# The biaxial strain in the (010) plane at which Si6GeC (Pm) reaches a target mean nearest-neighbour distance

Which biaxial strain in the (010) plane yields a mean nearest-neighbour distance of 2.190 Å (within 0.002 Å) for Si6GeC (Pm)? We answer with PET-OMat-S calculations in UPET 0.3.1. The set of possible settings consists of 0, +1, +2 and +3 % and nothing in between.

The search begins at +1 %, which gives 2.167 Å. We know that stretching a crystal usually moves its atoms apart. With the current value too low, this points to +2 %, which yields 2.179 Å. The linear estimate from the last two runs points to about +2.9 %. We run at +3 %, the closest available setting, and obtain 2.190 Å. The result meets the target 2.190 Å within the tolerance, and we stop here after three runs.